To find the biaxial strain in the (100) plane that brings the strain normal to the plane of HfTi2NbN4 (P4mm) to -1.12 % (within 0.10 %), I ran a series of PET-MAD-S 1.6 calculations with UPET. You can't pick an arbitrary value here. Runs are possible only at -1.5, -0.75, +0.75 and +1.5 %.

Starting at -1.5 %, the run gives 1.24 %.

The value so far is too high. Since a crystal that is stretched in a plane usually gets thinner across it, the next setting to try is -0.75 %, and that gives 0.63 %.

The linear estimate through the last two runs is about +1.40 %. Running the nearest setting, +1.5 %, gives -1.10 %.

The run at +1.5 % gives -1.10 %, which meets the target of -1.12 %. In all, that was three runs.

Below is a summary of every calculation mentioned above, listed in the order it was done.

| strain (%) | normal strain (%) |
|---|---|
| -1.5 | 1.24 |
| -0.75 | 0.63 |
| 1.5 | -1.10 |